### Tuning the band gap of LaAlO3 (cubic perovskite) by share of La replaced by Y

Task: find the share of La replaced by Y at which LaAlO3 (cubic perovskite) has a band gap of 2.808 eV ± 0.030 eV, using PBEsol in Quantum ESPRESSO 7.5. The available settings are 0, 25, 50, 75 and 100 %, and no others.

We start at 0 % and obtain 3.429 eV. The first run used an end setting of the range and its result was too high, so only settings on one side remain. The next is 25 %, which gives 3.263 eV. A straight line through the last two runs reaches the target near 94 %. The nearest available setting is 100 %, which gives 2.820 eV. The result is close enough to 2.808 eV, and the search ends here.